Y2SiGeO7 (Pm): finding the biaxial strain in the (001) plane that gives a chosen band gap

Which biaxial strain in the (001) plane gives Y2SiGeO7 (Pm) a band gap of 4.247 eV, within 0.004 eV? To find out, we ran PBE calculations in Quantum ESPRESSO at several settings. We were able to run the calculations at -2, -1, 0, +1 and +2 %, and at no other settings.

The first run, at 0 %, gives 4.214 eV. This is too low, and a single run does not show which way to go. A second run at +2 % gives 4.150 eV. Drawing a straight line through the two most recent points gives roughly -1.0 % for the target. The closest setting we can use is -1 %, and it yields 4.234 eV. The change was in the right direction but too small, so we go on to -2 % and obtain 4.245 eV. The search is therefore complete after four runs.